Dependence of the mean nearest-neighbour distance of ThPt2Si2 (P4/nmm) on biaxial strain in the (001) plane

The biaxial strain in the (001) plane at which the mean nearest-neighbour distance of ThPt2Si2 (P4/nmm) reaches 2.5799 Å, within 0.0008 Å, is determined from PBEsol calculations performed with the unnamed code. The accessible settings were limited to -3, -2, -1 and 0 %, and no intermediate values were considered.

A value of 2.5925 Å results from the initial calculation at 0 %. The value obtained so far was too high. Since stretching a crystal usually moves its atoms apart, the search was moved to −1 %, where 2.5860 Å was obtained. From a straight line through the two most recent results, the target is expected at about −1.9 %. At −2 %, the nearest available setting, 2.5798 Å is obtained. The result falls within the tolerance, and the search was terminated at this point.

A complete list of the runs, in order of execution, is provided in the following table.

| strain (%) | mean nearest-neighbour distance (Å) |
|---|---|
| 0 | 2.5925 |
| −1 | 2.5860 |
| −2 | 2.5798 |